At which pressure does the volume per atom of Sb2Te3 (C2/m) come to 31.090 Å³, within 0.090 Å³? This is answered by PBE+D3(BJ) calculations carried out in CP2K 2026.2. Only 0, 0.5, 1, 1.5 and 2 GPa are supported as settings for new runs.

At 0 GPa, a value of 31.850 Å³ is obtained. It is known that pressure lowers the volume per atom. With the current value too high, 0.5 GPa was therefore chosen next, and 31.336 Å³ was obtained.

The direction was right, but the change was too small. At 1 GPa, further on, 30.879 Å³ is obtained. The search ends without a match. The results for 0.5 GPa and 1 GPa, which are adjacent settings, bracket 31.090 Å³, yet both fall outside the tolerance. 1 GPa comes closest, at 30.879 Å³. Linear interpolation places the target at roughly 0.77 GPa.